This section determines the biaxial strain in the (0001) plane at which AlAg (R-3m) has a Fermi velocity of 10.26 ×10⁵ m/s, within 0.02 ×10⁵ m/s, using LDA in SIESTA. Runs are restricted to -1.2, 0, +1.2 and +2.4 %, and no intermediate settings can be computed.

With the first setting, +1.2 %, the value is 10.38 ×10⁵ m/s.

One run leaves the direction open, and the value is too high. The second run, at +2.4 %, gives 10.40 ×10⁵ m/s.

The last step went the wrong way, so the next run is at 0 %, on the other side. It gives 10.25 ×10⁵ m/s.

With this, the search is complete after three runs.